Which of 15 crystals that contain tellurium has a minimum direct gap of 0.61 eV, within 0.06 eV? To answer this, we calculated the minimum direct gap of the candidates one at a time, with HSE06@PBE in GPAW. The geometries entering these calculations come from an earlier relaxation with PBE+D3(BJ). For each candidate we already had the mean atomic mass, as shown in the following table.

| candidate | structure | mean atomic mass (u) |
|---|---|---|
| TeO2 | Pbca | 53.2 |
| Mo4TeSeS6 | Pm | 65.2 |
| Mo2TeSe3 | Pmc2_1 | 92.7 |
| In4Te2SeS | Cm | 103.2 |
| Sb4Te4SeS | Pm | 110.8 |
| TeSe5 | C2 | 87.1 |
| Bi2Sb2Te5Se | Cm | 137.8 |
| Bi2Sb2Te5Se | Pm | 137.8 |
| WTeS | P-3m1 | 114.5 |
| Ga2TeSe | P6_3mc | 86.5 |
| InTe | P6_3/mmc | 121.2 |
| W3MoTe2Se6 | P3m1 | 114.7 |
| Mo4Te3S5 | Pm | 77.2 |
| ZnSnTeSe | R3m | 97.7 |
| Al4TeSe2S | P3 | 53.2 |

Earlier results for crystals that contain tellurium show that those with a higher mean atomic mass mostly have a smaller minimum direct gap, and this was used to guide the choice of candidates.

We began with Al4TeSe2S and obtained a minimum direct gap of 1.84 eV. With the value above the target, we moved to ZnSnTeSe, whose mean atomic mass of 97.7 u is higher, and found 0.90 eV. A straight line through the last two results puts the target at a mean atomic mass of about 111.4 u. Of the remaining candidates, Sb4Te4SeS comes nearest with 110.8 u, and it gave 0.58 eV. That matches the target of 0.61 eV, and the search was complete.